### Adjustment of biaxial strain in the plane normal to [001] to set the volume per atom of GeO2 (rutile)

Problem: find the biaxial strain in the plane normal to [001] at which the volume per atom of GeO2 (rutile) reaches 9.1 Å³ within 0.1 Å³. The volume per atom is calculated with PBEsol in the unnamed plane-wave code. Only the settings -1.97, 0, +1.46 and +4.62 % can be computed.

The first run, at 0 %, gives 9.4 Å³. Present result: too high. Relevant relation: stretching a crystal usually gives it more volume. Next setting: −1.97 %. Result at −1.97 %: 9.2 Å³. With this result the target of 9.1 Å³ is reached within the tolerance, and the search stops.